Of 11 crystals that contain zinc, which reaches a minimum direct gap of 1.089 eV, within 0.060 eV? Calculations with PBE in Elk answer this, one candidate at a time. The mean atomic mass of each candidate is already known:

| candidate | structure | mean atomic mass (u) |
|---|---|---|
| ZnSnO3 | R-3 | 46.42 |
| SrZn2N2 | P-3m1 | 49.28 |
| ZnHgS2 | P3m1 | 82.52 |
| MgZn3O4 | P-43m | 35.56 |
| ZnTe | wurtzite | 96.49 |
| MgZnO2 | R3m | 30.42 |
| Sr2ZnP2 | Ibam | 60.51 |
| Mg2ZnO3 | P-3m1 | 27.00 |
| MgZnSe2 | P6_3mc | 61.91 |
| ZnCdTe2 | P-4m2 | 108.25 |
| MgZnO2 | P-4m2 | 30.42 |

Among crystals that contain zinc, those with a higher mean atomic mass have mostly had a smaller minimum direct gap in earlier results, and the search uses this. The first candidate is MgZn3O4, with a minimum direct gap of 1.297 eV. The value lies above the target, so ZnSnO3 is chosen for its higher mean atomic mass, 46.42 u. It yields 1.390 eV. Against the rule of thumb, ZnSnO3 moved the result away from the target. The mean atomic mass does not decide alone. We need a lower value, so we choose Sr2ZnP2 with its higher mean atomic mass of 60.51 u. It gives 1.075 eV. This meets the target within the tolerance, so the search ends here with this crystal.